The question is which pressure brings the mean nearest-neighbour distance of AlInAs2 (R3m) to 2.456 Å, within 0.004 Å. Calculations with rSCAN in VASP 6.6.1 answer it. The available settings are 0, 2, 4 and 8 GPa. No others can be run.

The first run, at 0 GPa, gives 2.499 Å. The value so far is too high. It is known that pressure usually brings the atoms closer together. This points to 4 GPa. The run there gave 2.457 Å. The result lies within the tolerance. No further runs are needed.